**Matching a target density across crystals that contain carbon**

Which of 11 crystals that contain carbon has a density of 5.70 g/cm³, within 0.40 g/cm³? We calculate the density one candidate at a time with PBE in GPAW 26.7.0.

For each candidate we already know the mean atomic mass, as listed below.

| candidate | mean atomic mass (u) |
|---|---|
| NaLiC2 (C2/c) | 13.5 |
| HfMoCN (R3m) | 75.1 |
| AlInCO (P6_3mc) | 42.5 |
| GePb2C (P3m1) | 124.8 |
| Ge7Sn3C2 (Cm) | 74.0 |
| Ta2W3CN4 (P3m1) | 98.1 |
| Li2CN2 (I4/mmm) | 10.8 |
| GePb2C (P-4m2) | 124.8 |
| HfNb2C3 (C2/m) | 66.7 |
| SiC (R-3m) | 20.0 |
| Ta3Mo3C4 (P3m1) | 87.9 |

The choice of candidates follows earlier results for crystals that contain carbon, in which those with a higher mean atomic mass mostly show a higher density. We begin with SiC and obtain a density of 2.99 g/cm³. This is too low, so we move to a crystal with a higher mean atomic mass: AlInCO, with 42.5 u. It gives 5.58 g/cm³. So this crystal is the one we look for, found after two runs.